## Matching a target strain normal to the plane in AlGaPN (Pmm2) by varying the biaxial strain in the (001) plane

The question here is at which biaxial strain in the (001) plane the strain normal to the plane of AlGaPN (Pmm2) reaches 2.25 %, within 0.20 %. We answer it with PBEsol calculations in Quantum ESPRESSO. The available settings for this search are -2, -1, +1 and +2 %, so the answer has to be taken from these alone.

The first run, at +1 %, gives -1.16 %. With the value too low, the choice of the next setting follows from the fact that a crystal that is stretched in a plane usually gets thinner across it. Accordingly, -2 % is tried next, and it yields 2.28 %. This is within the tolerance of the target, so the search ends here.